### How to tune the lattice parameter b of Li2BiSbS4 (Pmma) through the pressure

Here we search for the pressure that gives Li2BiSbS4 (Pmma) a lattice parameter b of 5.366 Å, to within 0.002 Å. The calculations are done with PBE, using VASP 6.6.1. Only the following settings are open to us for calculations: 0, 0.5, 1 and 1.5 GPa. Any answer must come from one of these.

The first run, at 0 GPa, gives 5.377 Å. Let us use what we know from physics. The current value is too high, and pressure usually shortens the lattice parameters. That points us toward 1 GPa, and the calculation gives 5.356 Å.

A straight line through the last two runs reaches the target at about 0.52 GPa. The nearest setting available is 0.5 GPa, and it gives 5.366 Å. That result lies within the tolerance, and we can stop here. The search took three runs.

To keep track of the steps, all runs are collected here in the order they were carried out.

| pressure (GPa) | b (Å) |
|---|---|
| 0 | 5.377 |
| 1 | 5.356 |
| 0.5 | 5.366 |